## Finding the share of Tl replaced by Ga that gives TlS (I4/mcm) a wanted density

For TlS (I4/mcm), we look for the share of Tl replaced by Ga that brings the density to 7.429 g/cm³, within 0.200 g/cm³. Each setting is calculated with r2SCAN, using VASP 6.6.1. The available settings are 0, 25, 50, 75 and 100 %. Runs at other values are not possible.

Starting at 25 %, the value comes out as 6.613 g/cm³. That is lower than wanted, but from one run the direction is unclear. A run at 75 % gives 4.956 g/cm³. A straight line through the last two runs reaches the target at about 0 %. The nearest available setting is 0 %, which gives 7.343 g/cm³. That is close enough to the target 7.429 g/cm³, and the search ends after three runs.